The question is which biaxial strain in the (001) plane brings the minimum direct gap of PbTiO3 (P4mm) to 4.453 eV, within 0.050 eV. Calculations with G0W0@PBE in VASP 6.6.1 answer it. All crystal structures come from an earlier relaxation with PBEsol. Runs are possible only at -2, -1, 0, +1 and +2 %.

The first run, at 0 %, gives 3.902 eV. Too low. A probe at −2 % is needed to find the direction. It yields 4.445 eV. The value falls inside the tolerance. The search took two runs in all.